Worked exercise: using LDA in VASP 6.6.1, determine the biaxial strain in the (001) plane for which the density of Cd3HgTe4 (P-43m) equals 6.55 g/cm³ to within 0.01 g/cm³. Only the settings -1, 0, +1 and +2 % can be computed. Intermediate values are not available.

The first run, at -1 %, gives 6.59 g/cm³. As the current value is too high and stretching a crystal usually lowers its density, the search moves to +1 %. This gives 6.51 g/cm³. A straight line through the last two runs reaches the target at about 0.0 %. The nearest available setting is 0 %, which gives 6.55 g/cm³. This lies within the tolerance, so we are finished after three runs.

Collecting the runs together in the order in which they were made gives the following table.

| strain (%) | density (g/cm³) |
|---|---|
| -1 | 6.59 |
| 1 | 6.51 |
| 0 | 6.55 |